Using PBE+D3(BJ) in VASP 6.6.1, I search for the pressure that gives ZnSnO2 (P4mm) a change in volume per atom of -7.3 %, with a tolerance of 0.2 %. The available settings are 0.5, 1, 1.5 and 2 GPa. I cannot run the calculation at any other value.

I start at 0.5 GPa, which gives -2.2 %. Because the first run, at the end of the range, gave a value that was too high, I could only move in one direction. I chose 1.5 GPa and obtained -5.7 %. The straight line through the last two results crosses the target at about 1.96 GPa. At the nearest setting, 2 GPa, I get -7.2 %. With that, the target is met and no further runs are needed.